# Matching a required surface energy within a set of films with (111) faces

I ask which of 14 films with (111) faces has a surface energy of 1.63 J/m², within 0.09 J/m², and calculate the surface energy one candidate at a time with PET-OMat-S in UPET 0.3.1.

For each candidate, earlier calculations provide the mean nearest-neighbour distance, which I list below.

```
candidate      crystal structure    film  mean nearest-neighbour distance (Å)
Ag(111)                      fcc  16.8 Å                               2.9290
Mn8N(111)                  Fm-3m  12.4 Å                               2.0333
Cu3Pd(111)            Cu3Au type   8.6 Å                               2.5919
Rb2TiCl6(111)              Fm-3m  11.8 Å                               2.6155
Be2B(111)           antifluorite  13.2 Å                               1.9529
ScAl3(111)            Cu3Au type   7.1 Å                               2.8672
PbF2(111)               fluorite  10.2 Å                               2.5221
Fe3Pt(111)            Cu3Au type   8.5 Å                               2.5970
TaCo3(111)            Cu3Au type   8.3 Å                               2.5183
Ti2Ni(111)          antifluorite  16.7 Å                               2.5079
Ba2Si(111)          antifluorite  13.9 Å                               3.4945
Mg2Ge(111)          antifluorite  14.7 Å                               2.7514
La3Sn(111)            Cu3Au type  11.7 Å                               3.4442
FeNi3(111)            Cu3Au type   8.1 Å                               2.4549
```

For films with (111) faces, earlier results indicate that the surface energy is mostly lower where the mean nearest-neighbour distance is larger. This guides my choice.

A first calculation for PbF2(111) yields 0.22 J/m².

Too low. A crystal with a smaller mean nearest-neighbour distance comes next, namely Mn8N(111) at 2.0333 Å, which gives 2.59 J/m².

Since the value is too high, the next candidate should have a larger mean nearest-neighbour distance. I take TaCo3(111) (2.5183 Å), which yields 2.41 J/m².

For a target of 1.63 J/m², the results so far narrow the expected mean nearest-neighbour distance to the interval from 2.5183 Å to 2.5221 Å. None of the untried candidates lies within this interval, and the search therefore ends without a hit. The best result, obtained for TaCo3(111), was 2.41 J/m².